**The net spin moment per atom of Fe5CoNi2 (Cmm2) as a function of thickness of a film with (010) faces: locating a target value**

This protocol describes a search for the thickness of a film with (010) faces at which the net spin moment per atom of Fe5CoNi2 (Cmm2) equals 2.01 μB within 0.01 μB. All runs use PBEsol in the unnamed code. Keep in mind that calculations are possible at 3.8, 5.8, 7.7 and 9.6 Å and at no other settings.

The first run, at 9.6 Å, gives 1.97 μB. Because the opening run was made at an extreme setting and already gave a value that is too low, the search can only move in one direction. We continue with 5.8 Å, which yields 2.07 μB. Since the results at 5.8 Å and 9.6 Å bracket the target, the next run is at 7.7 Å, in between. Result: 2.00 μB. With this, the target of 2.01 μB is met within the tolerance, and the search stops.